Which of 9 crystals of space group P3 has a formation energy of -3.014 eV/atom, within 0.090 eV/atom? Candidates are calculated one after another with PBEsol, run in VASP.

The candidates and their mean nearest-neighbour distance, taken from earlier calculations:

```
candidate     mean nearest-neighbour distance (Å)
SrLi2MgAsPO8                                1.776
Hf3Ru3BiAs2                                 2.604
Hf3GeO8                                     1.850
Ta3Mo3C2N                                   2.104
ZrHf4Ta5Si6                                 2.640
Ta2NbC3                                     2.156
MgZnCdHgS4                                  2.424
Sc2AlGa3PN5                                 1.993
HfSi3O8                                     1.644
```

Previous results for crystals of space group P3 indicate that a larger mean nearest-neighbour distance mostly comes with a higher formation energy. Candidates were chosen with this in mind.

SrLi2MgAsPO8 is calculated first. Its formation energy comes out as -2.431 eV/atom.

Too high. Next comes HfSi3O8, whose mean nearest-neighbour distance is smaller (1.644 Å). Result: -2.978 eV/atom.

This crystal matches the target, so the search is stopped. Total: two runs.